The aim of this numerical experiment is to find the biaxial strain in the (001) plane at which the mean nearest-neighbour distance of NbVP2 (Imm2) reaches 2.4232 Å, within 0.0010 Å, using SevenNet-0 calculations in SevenNet. Only the settings -4.5, -3, -1.5 and 0 % are admissible in the runs, which means that the search proceeds over these values alone.

A first calculation at -4.5 % gives a value of 2.4057 Å.

As the current result is too low and stretching a crystal usually moves its atoms apart, the search continues on the side this indicates, with -1.5 %. That run gives 2.4230 Å.

Since this falls inside the tolerance, the search ends, after two runs in total.